This search runs through 9 crystals that contain gallium to find a volume per atom of 21.02 Å³, allowing 0.70 Å³. Calculations with PET-OMAD-S in UPET are done for one crystal at a time.

The mean atomic mass of each candidate is already known and is listed below.

| candidate | mean atomic mass (u) |
|---|---|
| Ga4InAs2N3 (R3m) | 58.6 |
| MgAlGaO4 (Imma) | 26.4 |
| Al2Ga2In4Sb3As5 (Cm) | 87.0 |
| V2AlGaO8 (P-1) | 27.2 |
| GaInAs2 (C2/m) | 83.6 |
| Ga2In2TeSe3 (Fmm2) | 91.7 |
| Ga4AsP3 (Amm2) | 55.8 |
| Al2GaP2N (P3m1) | 33.3 |
| Ga3InBi2SbP (Cm) | 111.8 |

Among crystals that contain gallium, a higher mean atomic mass has mostly gone with a larger volume per atom in earlier results. The choice of candidates follows this.

For the first candidate, V2AlGaO8, the calculated volume per atom is 9.49 Å³.

The result falls short of the target. The next candidate should have a higher mean atomic mass, and GaInAs2, at 83.6 u, is chosen. It yields 20.58 Å³.

The result matches the target of 21.02 Å³ within the tolerance. This crystal is the one looked for.